Here we have 9 crystals of two elements. We want one whose longitudinal speed of sound is 3.9 km/s, give or take 0.2 km/s. The runs use PET-MAD-S 1.6 in UPET, one candidate at a time. We already have the mean nearest-neighbour distance for all candidates from earlier calculations. They are listed below.

```
candidate,structure,mean nearest-neighbour distance (Å)
ScRu,CsCl type,2.7669
AgPt,P4/mmm,2.8122
Si11Ge,Cm,2.3581
PtPb2,fluorite,2.9307
ZnTe,zinc blende,2.6458
WSe3,ReO3 type,2.4448
LiPb,CsCl type,3.0702
Si5C7,C2,1.7453
LiAl,Fd-3m,2.7434
```

Earlier results hold a useful hint for crystals of two elements. Those with a larger mean nearest-neighbour distance tend to have a lower longitudinal speed of sound. So the mean nearest-neighbour distance guides the search.

Our first choice is LiPb. The calculated longitudinal speed of sound is 2.5 km/s. The result is too low. A crystal with a smaller mean nearest-neighbour distance should help. We choose PtPb2, at 2.9307 Å, and get 2.8 km/s. The straight line through the last two results reaches the target at a mean nearest-neighbour distance of about 2.4192 Å, and WSe3 (2.4448 Å) is closest among those left. It gives 4.3 km/s. Linear estimate puts the mean nearest-neighbour distance at about 2.5744 Å, so ZnTe (2.6458 Å) is next. It gives 3.8 km/s. This crystal meets the target of 3.9 km/s. The search ends after four runs.